### ZnO (rock salt): search over share of Zn replaced by Mg for a target volume per atom

Using MACE-MPA-0 in MACE 0.3.16, I vary the share of Zn replaced by Mg until the volume per atom of ZnO (rock salt) is 9.63 Å³ to within 0.03 Å³. The settings open to me are 0, 25, 50, 75 and 100 %, and nothing else.

The first run, at 25 %, gives 10.08 Å³. The value is above the target. To find out which way to move, I ran 50 %, which gives 9.94 Å³. Closer, but not there yet. Going further in the same direction, 75 % gives 9.79 Å³. The last step went the right way but not far enough, so I went further, to 100 %. It gives 9.64 Å³. Close enough to 9.63 Å³. Search done.